## Finding the biaxial strain in the (001) plane at which HfCo2Si2 (I4/mmm) reaches a target strain normal to the plane

Here the biaxial strain in the (001) plane is varied until the calculated strain normal to the plane of HfCo2Si2 (I4/mmm) lies within 0.20 % of -2.10 %. All runs use PBEsol in VASP. No runs can be made between the listed settings, which are -2.4, -1.2, +1.2 and +2.4 %.

The search begins at +1.2 %, where the calculation gives -0.99 %. It is known that a crystal that is stretched in a plane usually gets thinner across it. With the value so far too high, the workflow continues on the side this indicates and calculates +2.4 %, which yields -2.03 %. Since the result falls inside the tolerance, the search is complete after two runs.